We search 13 crystals of space group Pm for a minimum optical phonon frequency of 52.60 cm⁻¹, within 3.00 cm⁻¹, and calculate the minimum optical phonon frequency for one candidate at a time with PET-MAD-S 1.6 in UPET 0.3.1.

Each candidate's bulk modulus is known from earlier calculations. The values are as follows.

\begin{tabular}{lr}
\hline
candidate & bulk modulus (GPa) \\
\hline
Zr5Hf3Si8 & 132.12 \\
Ti2PdPtSi4 & 141.52 \\
BeCd2HgTe4 & 41.49 \\
Zr3HfSi4 & 131.54 \\
Nb3Ga3N8 & 119.35 \\
Ge4Te3Se & 30.60 \\
NaZrAl4 & 67.39 \\
NbW2Mo & 190.49 \\
Al4Ga4SbP7 & 74.84 \\
Ga2In2SbP3 & 61.33 \\
NbAl3Cu3Mo & 139.89 \\
Ru3Mo3P2 & 245.68 \\
Hf2TiCN2 & 230.43 \\
\hline
\end{tabular}

Among crystals of space group Pm, a higher bulk modulus mostly goes with a higher minimum optical phonon frequency, according to earlier results. This guides which candidate I pick next.

1. Our first calculation treats NbAl3Cu3Mo and gives a minimum optical phonon frequency of 81.85 cm⁻¹.
2. With the result above the target, we turn to a lower bulk modulus. The candidate Al4Ga4SbP7 has a bulk modulus of 74.84 GPa and gives 52.70 cm⁻¹.

The search stops here, after two runs, because this crystal meets the target closely enough.